Among 13 crystals that contain boron, the aim is a maximum zone-centre phonon frequency without LO shift of 1069 cm⁻¹ (tolerance 30 cm⁻¹). Candidates are calculated one by one using SevenNet-l3i5 in SevenNet 0.13.0.

Below, each candidate is given with its mean nearest-neighbour distance from prior calculations.

| candidate | structure | mean nearest-neighbour distance (Å) |
|---|---|---|
| KSiB12 | P4/mmm | 1.87 |
| BSbO4 | I4_1/amd | 1.59 |
| BN | wurtzite | 1.57 |
| Al3BSb3As | R3m | 2.49 |
| VMnB2O6 | R-3 | 1.53 |
| CrCoB2 | Pmn2_1 | 1.96 |
| FeCoB2 | Amm2 | 1.99 |
| BaB3C5 | Amm2 | 1.65 |
| TiW2B6 | R-3m | 1.94 |
| CoWMoB2 | Cmmm | 2.11 |
| Al2BSb3 | I-4m2 | 2.52 |
| InB2N3 | Cmc2_1 | 1.67 |
| B3AsP2 | Cmc2_1 | 1.98 |

The choice of the next candidate follows a trend seen in earlier results for crystals that contain boron: a larger mean nearest-neighbour distance mostly accompanies a lower maximum zone-centre phonon frequency without LO shift.

1. The first candidate is BSbO4, with a maximum zone-centre phonon frequency without LO shift of 915 cm⁻¹.
2. This is too low, so a crystal with a smaller mean nearest-neighbour distance follows: VMnB2O6, with 1.53 Å. It gives 1082 cm⁻¹.

With the target of 1069 cm⁻¹ met, this crystal is the one sought, found after two runs.